**The biaxial strain in the (110) plane at which NiSi2 (fluorite) attains a given density**

The task is to find the biaxial strain in the (110) plane that brings the density of NiSi2 (fluorite) to 4.875 g/cm³, within 0.008 g/cm³, with PBEsol calculations in VASP. No settings other than 0, +1, +2 and +3 % were accessible to the calculations.

A first calculation at +2 % gives 4.769 g/cm³.

The result is too low, and because stretching a crystal usually lowers its density, the search moves to +1 %, where the value is 4.822 g/cm³.

By a linear estimate from the last two runs, the target lies at about 0.0 %. The nearest setting, 0 %, yields 4.874 g/cm³.

This lies within the tolerance, and the search ends after three runs.